For GeS (R3m), we looked for the biaxial strain in the (0001) plane at which the strain normal to the plane was 0.70 %, give or take 0.20 %. We ran LDA in VASP 6.6.1 at one setting after another. We could only run calculations at -1.5, -0.75, +0.75 and +1.5 %, so we limited the search to these settings.

The first run, at +0.75 %, gave -0.82 %. At this point the value was too low. We knew that a crystal that is stretched in a plane usually gets thinner across it, so we chose -0.75 % as the next setting, on the side that this pointed to. It gave 0.80 %.

This met the target of 0.70 % within the tolerance, so we stopped. For reference, interpolation between the runs suggested that exactly 0.70 % lay at about -0.657 %.